The aim here is to find the biaxial strain in its plane at which the electron affinity of ZnO (single layer) reaches 3.56 eV, within 0.03 eV. The calculations use PBE+D3 in PySCF 2.15.1. The calculations start from structures that had already been relaxed with PBEsol. Calculations were possible only at 0, +0.75, +1.5 and +3 %.

We start at 0 %, which gives 3.30 eV.
With the first run at an extreme setting and its value too low, every remaining setting lies on one side of it. Of these, we take +1.5 % next, and it gives 3.56 eV.
With this result inside the tolerance, we can stop the search.